Minimum direct gap among crystals that contain indium

To find which of 12 crystals that contain indium came to a minimum direct gap of 0.40 eV, within 0.08 eV, candidates were calculated singly in SIESTA 5.4.2 with WC. Structural relaxation had been done beforehand with PBEsol.

The mean atomic mass was already known for each candidate and is listed below.

<table>
<tr><th>candidate</th><th>structure</th><th>mean atomic mass (u)</th></tr>
<tr><td>AlIn3N4</td><td>P3m1</td><td>53.4</td></tr>
<tr><td>AlInO3</td><td>C2/m</td><td>38.0</td></tr>
<tr><td>NbVIn2O8</td><td>P2</td><td>41.8</td></tr>
<tr><td>GaIn4P5</td><td>R3m</td><td>68.4</td></tr>
<tr><td>Y2GaInO6</td><td>P-6m2</td><td>45.8</td></tr>
<tr><td>Sc2InN3</td><td>P3m1</td><td>41.1</td></tr>
<tr><td>Al4GaInP6</td><td>C222</td><td>39.9</td></tr>
<tr><td>MgGaInO4</td><td>R3m</td><td>39.0</td></tr>
<tr><td>LaIn2SbO6</td><td>P-3m1</td><td>58.6</td></tr>
<tr><td>ScIn2Cu3O6</td><td>C2/m</td><td>46.8</td></tr>
<tr><td>AlIn2As3</td><td>Imm2</td><td>80.2</td></tr>
<tr><td>YSc2InO6</td><td>R32</td><td>39.0</td></tr>
</table>

Among crystals that contain indium, a higher mean atomic mass had mostly gone with a smaller minimum direct gap in earlier results. The choice was guided by this.

1. The search began with Al4GaInP6, which gave 1.46 eV.
2. The value lay above the target, so LaIn2SbO6, with a higher mean atomic mass (58.6 u), followed. It gave 2.24 eV.
3. LaIn2SbO6 went against the expected trend, moving away from the target, which showed that more than the mean atomic mass mattered. A candidate with a higher mean atomic mass was needed because the result was too high. AlIn2As3, with 80.2 u, gave 0.39 eV.

As this crystal met the target of 0.40 eV, it was taken as the result of the search.